The question is at which biaxial strain in the (0001) plane the density of AlGa5N6 (R3) reaches 5.748 g/cm³, within 0.010 g/cm³. Calculations with r2SCAN+rVV10 in VASP answer it. Runs are available only at -2.4, -1.6, -0.8 and 0 %.

The first setting is 0 %. It gives 5.684 g/cm³.
So far the result is too low. Because stretching a crystal usually lowers its density, the search moved to -0.8 %. That run gave 5.754 g/cm³.
The target of 5.748 g/cm³ is reached within the tolerance. The search ends here after two runs.
Interpolation between the runs puts an exact 5.748 g/cm³ at about -0.731 %.